# Search over biaxial strain in the (0001) plane for a target volume per atom in Ga4SeS3 (P3m1)

Using GPAW 26.7.0 with PBE+D3(BJ), runs for Ga4SeS3 (P3m1) at different values of biaxial strain in the (0001) plane are made until the volume per atom comes within 0.060 Å³ of 23.231 Å³. Runs can be done at 0, +1.2, +2.4 and +3.6 % only.

Run 1, at 0 %, comes out at 22.458 Å³. Result too low at this point. It is known that stretching a crystal usually gives it more volume. Following that, +1.2 % was tried and gave 22.851 Å³. From the last two runs, a linear estimate gives roughly +2.4 %. The closest setting that can be run is +2.4 %, and it yields 23.229 Å³. Close enough to 23.231 Å³. Done after three runs.